The mean nearest-neighbour distance of Ti3Ga (P6_3/mmc) depends on the strain along [11-20] under uniaxial stress, and the task is to find the setting at which it equals 2.744 Å within 0.001 Å. All calculations use PBEsol in the unnamed plane-wave code. Only the settings -1.5, -0.75, 0, +0.75 and +1.5 % are available for the runs.

The search begins at 0 %, where the result is 2.757 Å. Stretching a crystal usually moves its atoms apart, as is known from physics. With the current value too high, this fixes the side on which the next setting lies, and -0.75 % was therefore run. Its result was 2.752 Å. The last two runs define a straight line that crosses the target at about -1.95 %. Of the available settings, -1.5 % is closest, and it yields 2.744 Å. This result lies close enough to the target, so no further runs are needed.